Crystals that contain gold: picking a crystal by its density

Which of 13 crystals that contain gold has a density of 12.34 g/cm³, within 0.50 g/cm³? You calculate the density for one candidate at a time with PBEsol in Quantum ESPRESSO. For each candidate you already know the mean atomic mass, as listed here.

```
candidate                  mean atomic mass (u)
AuHgH3 (cubic perovskite)                 80.12
YAuO2 (P6_3/mmc)                          79.47
Au3Pt (C2/m)                             196.50
Au7Pd (Fm-3m)                            185.65
Cu2Au (cubic Laves)                      108.02
KAuO (P6_3/mmc)                           84.02
ZnAu2O4 (I4_1/amd)                        74.76
Al5CuAu4 (P-6m2)                          98.63
Au2Bi (P6_3/mmc)                         200.97
Li2AuGe (F-43m)                           70.87
AlAuPd6 (P4/mmm)                         107.81
NaAuC2N2 (R-3)                            45.33
AlAu2BC2 (P-6m2)                          75.96
```

Among crystals that contain gold, those with a higher mean atomic mass mostly have a higher density in earlier results, and this guides our choice.

ZnAu2O4 comes first, with a density of 8.81 g/cm³. To raise the value, you take Cu2Au, with a higher mean atomic mass (108.02 u), and obtain 13.65 g/cm³. A straight line through the last two results puts the target at a mean atomic mass of about 99.02 u. Of the candidates left, Al5CuAu4 comes nearest with 98.63 u, and it gives 10.27 g/cm³. Joining the last two results by a straight line, you expect the target at a mean atomic mass of about 104.38 u. You pick AlAuPd6, at 107.81 u, and get 12.17 g/cm³. The value is close enough to 12.34 g/cm³, so this crystal is the answer.